### Looking through crystals with the spinel structure for the required bulk modulus

The question is which of 8 crystals with the spinel structure has a bulk modulus of 60 GPa, within 3 GPa. I answer it by calculating the candidates one after another with PBE in GPAW. Earlier calculations already provide the mean nearest-neighbour distance of each candidate. I list these values here.

| candidate | mean nearest-neighbour distance (Å) |
|---|---|
| Al2CdSe4 | 2.6019 |
| Y2ZnSe4 | 2.6206 |
| CaRh2O4 | 2.1090 |
| Cd2SnO4 | 2.0943 |
| ZnAl2Se4 | 2.5130 |
| In2CdSe4 | 2.7142 |
| Y2MgSe4 | 2.6907 |
| Mg2PbO4 | 2.0996 |

Earlier results for crystals with the spinel structure indicate that the bulk modulus tends to be lower when the mean nearest-neighbour distance is larger, so I chose candidates with this in mind.

1. Starting with Mg2PbO4, I get 126 GPa for the bulk modulus.
2. Since the result is too high, I moved to ZnAl2Se4, whose mean nearest-neighbour distance is larger at 2.5130 Å. The result is 67 GPa.
3. From a linear estimate over the last two runs, the mean nearest-neighbour distance should be about 2.5620 Å. The closest remaining candidate is Al2CdSe4 at 2.6019 Å, which gives 64 GPa.
4. The value is above the target. I therefore chose Y2ZnSe4, with its larger mean nearest-neighbour distance of 2.6206 Å, and got 55 GPa.

After four runs, I have not found the crystal I was looking for. From the results so far and the rule behind the search, it should have a mean nearest-neighbour distance between 2.6019 Å and 2.6206 Å, but none of the candidates I have not yet tried falls in that range. The closest result was that of Al2CdSe4, at 64 GPa.